The question is at which share of Si replaced by Ga the lattice parameter a of PtIrSi2 (P2_1/m) reaches 5.485 Å, within 0.004 Å. I answer it with PBE calculations in VASP 6.6.1. The protocol allows runs at 0, 6.25, 12.5 and 25 % and at no other settings.

I begin with a run at 6.25 % and obtain 5.493 Å. Too high so far. Since a single point does not tell me the direction, I run at 0 % as well and obtain 5.473 Å. The search ends without a match. Neighbouring settings 0 % and 6.25 % bracket the target of 5.485 Å, yet both results stay outside the tolerance. I record 6.25 % as the closest, with 5.493 Å, and note that linear interpolation puts the target at about 3.8 %.